We now ask which of 9 crystals of four elements has a formation energy of -0.9559 eV/atom, within 0.0500 eV/atom. The formation energy is calculated with PBEsol in VASP, one candidate at a time. The table below summarizes the mean nearest-neighbour distance of each candidate, taken from earlier calculations.

| candidate | mean nearest-neighbour distance (Å) |
|---|---|
| Ge4SnTe4Se (R3m) | 2.8440 |
| BaNi2SbAs (I4mm) | 2.5933 |
| Ga2BAs2P (Imm2) | 2.1769 |
| Zr2HfSiO8 (Pm) | 1.9523 |
| Li2H2SO (Pm) | 1.4219 |
| NaLiCo2O4 (C2/m) | 1.9739 |
| ZnCuTeS (R3m) | 2.3379 |
| Co2CuPtO4 (P2/m) | 1.8956 |
| Mg2AlCuTe4 (I-42m) | 2.6403 |

Among crystals of four elements, a larger mean nearest-neighbour distance has mostly gone together with a higher formation energy in earlier results. This helps us decide which candidate to try next.

1. For Li2H2SO, the first crystal we calculate, the formation energy is -1.1114 eV/atom.
2. This is too low, so we turn to a crystal with a larger mean nearest-neighbour distance: Co2CuPtO4, whose mean nearest-neighbour distance is 1.8956 Å. It gives -0.9297 eV/atom.

Since this falls within the tolerance, this crystal is the answer, found after two runs.